Finding the share of As replaced by P for a target longitudinal speed of sound in Ga3In3SbAs5 (Pm)

The question is at which share of As replaced by P the longitudinal speed of sound of Ga3In3SbAs5 (Pm) reaches 4.2 km/s, within 0.1 km/s. Calculations with PET-OMat-S in UPET answer it. We can run calculations at the following settings only: 20, 60, 80 and 100 %.

The first setting tried is 80 %. The calculation gives 4.6 km/s. This is too high. With one run, the right direction is unknown. The second run uses 60 %. Its result is 4.5 km/s.

The change was in the right direction. It was too small. A run further on, at 20 %, gives 4.2 km/s. The result falls inside the tolerance. The search is complete.